The biaxial strain in the (001) plane is sought at which the density of W7Mo (C2/m) reaches 17.88 g/cm³, within 0.02 g/cm³. This is answered by calculations with EAM in LAMMPS. Runs are possible only at 0, +0.5, +1 and +1.5 %.

First, 0 % is tried. It gives 18.10 g/cm³.

+0.5 % is chosen next. The reason is that the current value is too high and stretching a crystal usually lowers its density. The run at +0.5 % gives 17.99 g/cm³.

The last two runs are joined by a straight line. It meets the target at about +1.00 %. At +1 %, the nearest setting, 17.88 g/cm³ is found.

The tolerance is met, so no further runs are needed.

All runs described above are listed below in the order in which they were made.

\begin{tabular}{lr}
\hline
strain (\%) & density (g/cm³) \\
\hline
0 & 18.10 \\
0.5 & 17.99 \\
1 & 17.88 \\
\hline
\end{tabular}